The task is to find which of 12 films with (11-20) faces has an ionisation energy of 5.324 eV, within 0.070 eV. For this, the ionisation energy of one candidate after another is calculated with HSE06, using the unnamed code. The structures were not relaxed in these calculations. They had already been relaxed with PBEsol. For each candidate, the band gap has been calculated before. The values are as follows.

| candidate | crystal structure | film | band gap (eV) |
|---|---|---|---|
| AlInSbAs(11-20) | P3m1 | 8.6 Å | 1.83 |
| Al2GaSb3(11-20) | P3m1 | 6.5 Å | 0.40 |
| La2MgHfSO5(11-20) | – | 11 Å, S at the surface | 4.23 |
| LiCuBrCl(11-20) | P3m1 | 15.5 Å | 3.59 |
| Hg2TeSe(11-20) | P3m1 | 4.5 Å | 2.23 |
| ZnHgSeS(11-20) | P3m1 | 8.1 Å | 2.18 |
| MgGaInO4(11-20) | R3m | 8.4 Å | 3.35 |
| Al2SbP(11-20) | R3m | 10.3 Å | 0.92 |
| In2AsP(11-20) | R3m | 10.6 Å | 1.53 |
| CsVBr3(11-20) | P6_3/mmc | 14.9 Å | 2.54 |
| ScAl2InN4(11-20) | P3m1 | 5.0 Å | 2.24 |
| CuAgI2(11-20) | P3m1 | 10.8 Å | 2.71 |

Among films with (11-20) faces, a larger band gap has mostly been found together with a higher ionisation energy in earlier results. The search is guided by this rule. First, CuAgI2(11-20) is calculated, and a value of 5.889 eV is found. A smaller band gap should bring the value down, so AlInSbAs(11-20) is chosen, with 1.83 eV. Its result is 5.435 eV. A linear estimate from the last two results gives a band gap of about 1.61 eV for the target. Among those left, In2AsP(11-20) is nearest with 1.53 eV. It gives 5.410 eV. By a linear estimate through the last two points, a band gap of about 0.50 eV would be needed. Of the candidates not yet calculated, Al2GaSb3(11-20) comes nearest, at 0.40 eV, and its result is 5.150 eV. From the last two results, a straight line suggests a band gap of about 1.16 eV. The candidate closest to this is Al2SbP(11-20), with 0.92 eV, and a value of 5.356 eV is found. This crystal is therefore the one that was looked for, and the search is complete.